## Ionisation energy of ZnCd3Te2Se2 (P3m1) as a function of thickness of a film with (11-20) faces

Task: find the thickness of a film with (11-20) faces at which ZnCd3Te2Se2 (P3m1) has an ionisation energy of 5.60 eV, give or take 0.02 eV. Each run uses PBE in the unnamed code. Runs are only possible at 4.4, 6.7, 8.9 and 11.1 Å.

We start at 11.1 Å. The result is 5.39 eV.

The first setting was the outermost one available. Its value was too low. So the remaining choices all lie on one side. We try 6.7 Å next and obtain 5.59 eV.

The target is met, so the search finishes.